We seek the biaxial strain in the (111) plane at which C (diamond) attains a volume per atom of 5.53 Å³, within 0.02 Å³, using non-SCC DFTB calculations in DFTB+. Calculations are, however, available only at -1.5, -0.75, 0, +0.75 and +1.5 %, so the answer must be drawn from these settings alone.

The calculation at 0 % returns 5.68 Å³. Because stretching a crystal usually gives it more volume, a value that is too high indicates which side of the range to explore. The next run, at -1.5 %, yields 5.52 Å³. This agrees with the target of 5.53 Å³ to within the tolerance, and the search ends after two runs. Interpolation indicates that exactly 5.53 Å³ lies at about -1.406 %.